The question is at which pressure the lattice parameter a of SiGeO4 (P6_3mc) reaches 5.31 Å, within 0.01 Å. We answer it with rigid-ion Morse calculations in LAMMPS. For this question, the choice is limited to 0, 5, 10 and 20 GPa, since those are the only settings at which runs are possible.

At 0 GPa, the result is 5.43 Å.
At this point the result is too high. It is known that pressure usually shortens the lattice parameters. Following that, the next run uses 5 GPa, and the value there is 5.36 Å.
Drawing a straight line through the last two results, the target falls at about 8.6 GPa. The nearest setting we can use is 10 GPa. It gives 5.31 Å.
This falls inside the tolerance, so no further runs are needed. In total the search took three runs.

The runs described above are listed here in the order in which they were carried out.

| pressure (GPa) | a (Å) |
|---|---|
| 0 | 5.43 |
| 5 | 5.36 |
| 10 | 5.31 |